Density of ScNb3Re2 (Imm2) as a function of share of Nb replaced by Ta

Calculations with r2SCAN in the unnamed code determine the share of Nb replaced by Ta at which the density of ScNb3Re2 (Imm2) comes to 13.367 g/cm³, within 0.200 g/cm³. The available settings are limited to 0, 33.3, 66.7 and 100 %.

The run at 100 % comes first and gives 14.788 g/cm³. The starting setting lay at the limit of the range, and its value exceeded the target. All remaining candidates lay on one side of it. 66.7 % was tried next and gave 13.440 g/cm³. This meets the target of 13.367 g/cm³ within the tolerance, and the search stops after two runs.